## Selecting from crystals of space group Cmce by density

The task is to find which of 12 crystals of space group Cmce has a density of 4.525 g/cm³, within 0.400 g/cm³. The density is calculated for one candidate at a time, with PBE in the unnamed plane-wave code.

The mean atomic mass is already known for every candidate and is listed below:

| candidate | mean atomic mass (u) |
|---|---|
| Co | 59 |
| W | 184 |
| Si | 28 |
| MgH2 | 9 |
| Sc | 45 |
| Ge | 73 |
| Mg | 24 |
| Hf | 178 |
| B | 11 |
| In | 115 |
| Ti | 48 |
| ZrPb2O4 | 81 |

To decide which candidate to try, we rely on earlier results for crystals of space group Cmce, in which those with a higher mean atomic mass mostly also have a higher density. The first candidate is Si, whose density comes out at 2.748 g/cm³. As this falls short, the next choice is Ti, whose mean atomic mass of 48 u is higher, and its result is 4.524 g/cm³. This is the crystal we were looking for, so the search ends here after two runs.